Locating a prescribed transverse speed of sound among crystals that contain lithium

Question: which of the 14 crystals that contain lithium has a transverse speed of sound of 2.41 km/s, within 0.08 km/s? The transverse speed of sound is calculated with PET-OMat-S in UPET 0.3.1, one candidate at a time. The table lists the mean nearest-neighbour distance of each candidate as obtained in earlier calculations.

| candidate | structure | mean nearest-neighbour distance (Å) |
|---|---|---|
| LiNiSeS | P3m1 | 2.415 |
| Li2AgN | P4/mmm | 1.991 |
| Li2WSnO6 | R3 | 1.967 |
| KLi6Sc | R-3m | 3.003 |
| LiYGe | P6_3mc | 2.718 |
| LiLa2ZnIn2 | P-6m2 | 3.022 |
| Li2TiCoAs2 | P-4m2 | 2.562 |
| Li2AlGaTe4 | Pc | 2.683 |
| Li5InP | P4/mmm | 2.607 |
| Li2VS2 | P-4m2 | 2.424 |
| Ba2SrCaLi4Bi4 | C2/m | 3.089 |
| LiYTe2 | R-3m | 3.056 |
| NaLiHfWO6 | R3 | 2.022 |
| Li12ReMoN8 | P-4m2 | 1.976 |

Earlier results for crystals that contain lithium show that those with a larger mean nearest-neighbour distance mostly have a lower transverse speed of sound. This guides the choice among the candidates.

For Li12ReMoN8, the first candidate, the transverse speed of sound is 4.34 km/s. Too high. Next candidate, larger in mean nearest-neighbour distance: KLi6Sc (3.003 Å), with 2.14 km/s. Too low, so a crystal with a smaller mean nearest-neighbour distance is next: Li2AlGaTe4, with mean nearest-neighbour distance 2.683 Å. It gives 1.80 km/s. With Li2AlGaTe4, the result moved away from the target. The rule of thumb fails here, so mean nearest-neighbour distance is not the only factor. The search continues. Since the last result is too low, the next candidate has a smaller mean nearest-neighbour distance: LiNiSeS, at 2.415 Å, giving 2.56 km/s. A straight line through the last two results puts the target at a mean nearest-neighbour distance of about 2.468 Å. Nearest among those left: Li2VS2 (2.424 Å), which gives 2.56 km/s. Since the last result is too high, the next candidate has a larger mean nearest-neighbour distance: Li2TiCoAs2, at 2.562 Å, giving 2.48 km/s. 2.48 km/s for Li2TiCoAs2 is within the tolerance. Search finished after six runs.